This search seeks the biaxial strain in the (110) plane for which the density of FePd3 (Cu3Au type) equals 10.92 g/cm³ within 0.02 g/cm³. All runs are PBEsol calculations in GPAW. Only the settings 0, +0.8, +1.6 and +2.4 % are available for calculation.

Run 1 is at +0.8 % and gives 10.96 g/cm³.

The search has so far given a value that is too high. We used the fact that stretching a crystal usually lowers its density to choose the next setting. That setting is +1.6 %. The result is 10.85 g/cm³.

The settings +0.8 % and +1.6 % are neighbours among those available. The target of 10.92 g/cm³ lies between their results. Neither result is within the tolerance. The closer one comes from +0.8 %, with 10.96 g/cm³. A straight line between the two results reaches the target at about +1.09 %.